Among 8 crystals of space group R-3, the workflow seeks one with a band gap within 0.1 eV of 0.5 eV, calculating the band gap with r2SCAN in GPAW 26.7.0 for one candidate at a time. The following formation energies come from earlier calculations on the candidates.

| candidate | formation energy (eV/atom) |
|---|---|
| TlMo6Te8 | -0.3130 |
| TiTeH2O6 | -1.4909 |
| TiFeBi2O6 | -1.8466 |
| Zr3Hf3AlPb | -0.1933 |
| Zr3Hf3AlGe | -0.2711 |
| Zr3Hf3AlSn | -0.2682 |
| Al6WO12 | -2.9375 |
| CaMgC2O6 | -2.3368 |

Among crystals of space group R-3, earlier results show that a higher formation energy mostly goes with a smaller band gap. This guides the choice of candidates.

First, Zr3Hf3AlSn is calculated. Its band gap is 0.0 eV. Too low. A candidate with a lower formation energy is next, TlMo6Te8 (-0.3130 eV/atom), which gives 0.0 eV. The result lies below the target, so the search moves to a lower formation energy. TiFeBi2O6, at -1.8466 eV/atom, gives 0.5 eV. This is the crystal being looked for. The search ends after three runs.